This section asks which biaxial strain in the (001) plane gives InAs (zinc blende) a mean nearest-neighbour distance of 2.659 Å, within 0.001 Å. Each run is a PBE calculation in the unnamed plane-wave code. The choice is restricted to the settings -2.4, -1.6, -0.8 and 0 %, since runs are possible at these values only.

The first run, at 0 %, gives 2.679 Å. So far the value is too high. Since stretching a crystal usually moves its atoms apart, the next run moves to the side that this points to, with −1.6 %, and gives 2.666 Å. A linear estimate from the last two results puts the target near −2.46 %. We therefore run at −2.4 %, the closest available setting, and obtain 2.659 Å. The result falls within the tolerance, which completes the search in three runs.